At which biaxial strain in the (100) plane does the strain normal to the plane of NbWN2Cl2 (Cm) come to 0.015 %? The answer is found by calculations with vdW-DF-C09 in SIESTA. A deviation of up to 0.004 % is accepted. Calculations are restricted to the settings -2.4, -1.2, +1.2 and +2.4 %.

A first calculation is made at −2.4 %. It returns 0.069 %. The current value is too high. It is known that a crystal that is stretched in a plane usually gets thinner across it. The search therefore moves to +1.2 %, which gives −0.005 %. One result at −2.4 % and one at +1.2 % lie on either side of the target. A run at −1.2 % falls between these settings. Its result is 0.015 %. The target of 0.015 % is reached within the tolerance. The search stops after three runs.